For SnO2 (rutile), we searched for the biaxial strain in the (110) plane yielding a density of 6.26 g/cm³ within 0.03 g/cm³, with each run calculated at the PBE level in SIESTA. Runs can be carried out only at -2.4, -1.2, 0, +1.2 and +2.4 %, with no intermediate settings.

Starting at −2.4 %, we obtain 6.68 g/cm³. With the current value too high, the choice of the next setting follows from the fact that stretching a crystal usually lowers its density. Accordingly, 0 % is calculated next and yields 6.41 g/cm³. From a straight line through the last two points, the target should lie at roughly +1.3 %. The run at +1.2 %, the nearest setting available, yields 6.28 g/cm³. This value is within the tolerance, so the search ends after three runs.